The aim is to find the pressure at which the mean nearest-neighbour distance of TiCoSb (half-Heusler) reaches 2.498 Å, to within 0.002 Å. Calculations with PBEsol in GPAW are used for this. Only the following settings can be calculated: 0, 2, 4 and 8 GPa.

Starting at 0 GPa gives 2.518 Å. So far the value is too high. It is known that pressure usually brings the atoms closer together. Accordingly, 4 GPa is tried next and gives 2.498 Å. The result is close enough to the target, and no further runs are needed.